Screening crystals of three elements for a given formation energy

Which of 14 crystals of three elements has a formation energy of −2.889 eV/atom, within 0.100 eV/atom? To answer this, the formation energy is computed with PBEsol, using the unnamed plane-wave code, for one candidate at a time. From earlier calculations, the mean nearest-neighbour distance is known for every candidate. The values are shown below.

```
candidate  structure  mean nearest-neighbour distance (Å)
LaPd2Pt3        Cmmm                               2.7420
ZrSiO4          Cmmm                               1.8516
Sn4TeO7         Pmm2                               2.1306
CdNi2O4       spinel                               1.9748
Ca3MnO4       P4/mmm                               2.2499
Pd3PtSi8       Pm-3m                               2.4896
PdPtSn8         C222                               2.7829
Zn3CdTe4       P-43m                               2.6572
ZrInNi2     P6_3/mmc                               2.5682
SiSn2Pb       P2_1/m                               2.6286
TaNbSi4       P4/mmm                               2.6670
LaTaO4          P2_1                               2.0572
InPbI3          Cmcm                               3.2256
Na2CuF4       P2_1/c                               2.0122
```

Earlier results for crystals of three elements indicate that the mean nearest-neighbour distance and the formation energy mostly rise together. Candidates with a larger mean nearest-neighbour distance are therefore expected to have a higher formation energy. The calculation for PdPtSn8, the first candidate, gives −0.315 eV/atom. The value exceeds the target. The next choice is ZrSiO4, which has a smaller mean nearest-neighbour distance of 1.8516 Å, and the calculation gives −2.929 eV/atom. This is close enough to the target of −2.889 eV/atom, and the search among the crystals ends here.